## Target band gap within crystals that contain boron

This search covers 16 crystals that contain boron. It seeks a band gap of 6.792 eV (tolerance 0.200 eV) and calculates it with G0W0@PBE in VASP for one candidate at a time. All crystal structures had first been relaxed with PBEsol. Known mean atomic masses of the candidates:

```
candidate,structure,mean atomic mass (u)
ScBN2,Pmc2_1,20.95
Sc2InBN4,Cm,33.95
InB2N3,P3m1,29.74
BPC2,Pmm2,16.45
Al2B3N5,C2,15.64
Al2GaBAs4,P-42m,54.27
ScBN2,P-4m2,20.95
BN,wurtzite,12.41
B3PN2,I-4m2,15.24
Al2GaBN4,P3m1,23.82
Ga2B2PN3,P3m1,29.26
ScAlB2N4,P-42m,18.70
Ga2BP3,P3m1,40.53
B2SbP,P-4m2,43.59
AlBP2,R3m,24.93
LiBe2BO3F2,R32,13.53
```

Earlier results show a pattern for crystals that contain boron. Those with a higher mean atomic mass mostly have a smaller band gap, which guides the next pick.

Al2GaBN4 is run first and yields 4.930 eV. Too low. Next comes B3PN2, with a lower mean atomic mass of 15.24 u, giving 2.159 eV. The result for B3PN2 moved away from the target, against the rule of thumb. Mean atomic mass is not all that counts. The search goes on. To bring the value up, BN follows, whose mean atomic mass of 12.41 u is lower. Result: 6.747 eV. With this result the search is complete: this crystal meets 6.792 eV.